**Locating the strain along [001] under uniaxial stress at which ZnTe (zinc blende) attains a prescribed mean nearest-neighbour distance**

For ZnTe (zinc blende), the aim is to find the strain along [001] under uniaxial stress at which the mean nearest-neighbour distance comes to 2.634 Å within 0.001 Å. Calculations with PBEsol, carried out in VASP, settle the matter. Only the settings -1.2, 0, +1.2 and +2.4 % are open to calculation, which means that the value in question has to be located within this fixed set.

A first calculation at 0 % yields 2.628 Å. It is known that stretching a crystal usually moves its atoms apart. With the current value too low, this fixes the side on which the search must continue, and the run with +1.2 % returned 2.631 Å. Drawing a straight line through the last two points, one expects the target near +2.4 %. The run at +2.4 %, the nearest setting to this, yields 2.634 Å. The value is within the tolerance, so the search stops at this point.